# TaGa3 (I4/mmm): pressure required for a specified lattice parameter c

For TaGa3 (I4/mmm), the pressure is varied until the lattice parameter c reaches 8.6104 Å within 0.0080 Å. All runs use r2SCAN in GPAW. The workflow accepts 0, 3, 6 and 9 GPa as settings and no others.

A first calculation at 0 GPa gives 8.6764 Å. 3 GPa is chosen next because the value is too high and pressure usually shortens the lattice parameters. The calculation returns 8.6153 Å. The target of 8.6104 Å is met within the tolerance after two runs.